Among 11 crystals of space group R-3m that contain oxygen, we look for one whose band gap is 2.1 eV, give or take 0.1 eV, using PBE in FLEUR MaX-R8.1 to calculate one candidate after another. The structures themselves come from an earlier relaxation with r2SCAN. We already have the mean atomic mass of each crystal, as listed here.

| candidate | mean atomic mass (u) |
|---|---|
| InCuO2 | 52.59 |
| Mo2As2O | 71.55 |
| NaLaO2 | 48.47 |
| Sc3Zn2InO8 | 36.32 |
| In2TeO | 93.31 |
| Cs2O | 93.94 |
| LaCuO2 | 58.61 |
| CuRhO2 | 49.61 |
| Zn2Ga3InO8 | 41.62 |
| Zn2Al3InO8 | 32.47 |
| La4Hf3TiO14 | 61.95 |

Earlier results for crystals of space group R-3m that contain oxygen show that those with a higher mean atomic mass mostly have a smaller band gap. This guides the choice of the next candidate.

The search starts with CuRhO2, whose band gap turns out to be 0.7 eV.

The result lies below the target. We move to a crystal with a lower mean atomic mass, Sc3Zn2InO8 (36.32 u), and get 3.0 eV.

A linear estimate from the last two results points to a mean atomic mass near 41.52 u. The closest remaining candidate is Zn2Ga3InO8, with 41.62 u, and its result is 2.1 eV.

That is close enough to the target to end the search, after three runs, with this crystal.